Target: a minimum direct gap of 0.88 eV, within 0.10 eV, among 16 films with (010) faces. Method: PBE in VASP 6.6.1, one candidate per run.

Earlier calculations give the mean nearest-neighbour distance for every candidate, as the following table shows.

| candidate | crystal structure | film | mean nearest-neighbour distance (Å) |
|---|---|---|---|
| Cs3RbNa2Au6Se6(010) | – | 11 Å, Na at the surface | 2.7576 |
| Bi4AsTe4I(010) | C2/m | 8.7 Å | 2.9103 |
| YTaO4(010) | C2/c | 16.6 Å | 1.9577 |
| SbAsTe2S(010) | C2/m | 4.0 Å | 2.5010 |
| GeSn2Te2Se(010) | P2_1/m | 4.3 Å | 2.7899 |
| AlGaIn2Sb4(010) | Cm | 9.1 Å | 2.7335 |
| Ga3SbAsP(010) | Cm | 8.2 Å | 2.4374 |
| NbBiO4(010) | P2/c | 17.2 Å | 1.9869 |
| BaSnS2(010) | P2_1/c | 12.5 Å | 2.7250 |
| Cd3HgSe2S2(010) | Cm | 6.5 Å | 2.5545 |
| LaLuO3(010) | P2_1/m | 3.8 Å | 2.1447 |
| Pb3TeSe2(010) | C2/m | 13.4 Å | 2.9498 |
| Cd3TeSeS(010) | Cm | 6.6 Å | 2.5967 |
| TiO2(010) | Pbca | 9.3 Å | 1.8514 |
| Sc3Al2N5(010) | Immm | 8.9 Å | 2.1147 |
| ZnBe3O4(010) | Amm2 | 17.0 Å | 1.6696 |

The choice of candidates is guided by a trend seen in earlier results for films with (010) faces: where the mean nearest-neighbour distance is larger, the minimum direct gap is mostly smaller.

The first candidate is Cd3HgSe2S2(010), with a minimum direct gap of 1.56 eV. The value is too high, so the search turns to a larger mean nearest-neighbour distance: GeSn2Te2Se(010), at 2.7899 Å, gives 0.92 eV. The deviation is within the tolerance. The crystal sought has therefore been found after two runs.